Setting the minimum direct gap of MgZn5Se6 (P3m1) by biaxial strain in the (10-10) plane

At which biaxial strain in the (10-10) plane does the minimum direct gap of MgZn5Se6 (P3m1) reach 1.88 eV, within 0.01 eV? PBE calculations in SIESTA 5.4.2 answer this. Before these calculations, all structures had been relaxed with LDA. Only the settings -0.8, 0, +0.8 and +1.6 % can be computed.

The first run, at 0 %, gives 1.85 eV. Below the target, and with one run the way to go is unclear. The run at +1.6 % gives 1.65 eV. Wrong direction. The run at −0.8 %, on the other side, gives 1.88 eV. That result meets the target of 1.88 eV within the tolerance. The search stops after three runs.